At what strain along [001] under uniaxial stress does the uniaxial stress of Mn3Ge (Pm-3n) come to 2.33 GPa, give or take 0.50 GPa? This search answers the question with PBEsol calculations run in VASP. Runs are available at -2, -1, +1 and +2 % and at no other settings.

The first run, at -2 %, gives -6.00 GPa. The value obtained so far is too low. Since more stretching needs more tensile stress, the next run uses +1 %, which gives 2.48 GPa. The run at +1 % gives 2.48 GPa, which meets the target of 2.33 GPa. The search took two runs.